# Tuning the mean nearest-neighbour distance of Ge4SnTe5 (I4/mmm) by pressure

The question is at which pressure the mean nearest-neighbour distance of Ge4SnTe5 (I4/mmm) reaches 2.9119 Å, within 0.0040 Å. I answer it with PET-OMat-S calculations in UPET. For this check, calculations are possible at 0, 2, 4 and 6 GPa only, and I cannot add intermediate settings.

Starting point: 0 GPa, with a result of 2.9622 Å.

It is known that pressure usually brings the atoms closer together. The value I have is too high, so I stepped to 2 GPa on the appropriate side and obtained 2.9369 Å.

A linear estimate from the last two points puts the target near 4.0 GPa. I ran the closest setting, 4 GPa, and got 2.9141 Å.

That is within tolerance, so I stopped there.